We want the biaxial strain in its plane at which SnSb2Te4 (single layer) has an ionisation energy of 5.04 eV, give or take 0.02 eV. I used LDA in GPAW 26.7.0 to find it. I took structures that had already been relaxed with PBEsol. I can only run it at -1.5, 0, +1.5 and +3 %.

Starting at 0 %, I got 4.91 eV. That lies below the target. A second run at -1.5 % was needed to find the direction. It gives 4.70 eV. The linear estimate from the last two runs is about +0.9 %. I used +1.5 %, the closest setting, and got 5.04 eV. That result meets the target within the tolerance. No further runs are needed.